We run VASP with PBEsol at several values of the share of Cl replaced by F until the longitudinal speed of sound of KCl (rock salt) lies within 0.040 km/s of 4.774 km/s. The setup permits runs at 0, 25, 75 and 100 %. No intermediate or further settings enter the calculation.

We begin with a run at 25 %. It gives 4.103 km/s. Too low. A single run gives no direction, so we add a run at 0 %, which yields 3.963 km/s.

We turn back and try 75 % instead. The result is 4.449 km/s. The value moves toward the target but falls short, so we go further, to 100 %, and obtain 4.751 km/s. The result meets the target of 4.774 km/s within the tolerance, so the search stops here.